Problem: at which pressure does the density of SiC (P6_3mc) reach 3.303 g/cm³, to within 0.007 g/cm³? This is answered by calculations with Tersoff in LAMMPS 22 Jul 2025. We may carry out runs at 0, 2.5, 5, 7.5 and 10 GPa and at no intermediate or additional settings.

At 7.5 GPa the result is 3.317 g/cm³. The value so far is too high. Since pressure raises the density, the next setting to try is 5 GPa, which gives 3.284 g/cm³. Neither 5 GPa nor 7.5 GPa gives a result within the tolerance, although the target of 3.303 g/cm³ lies between them and no setting exists in between. The closest result is that of 7.5 GPa, namely 3.317 g/cm³. A straight line through the two results meets the target at about 6.4 GPa.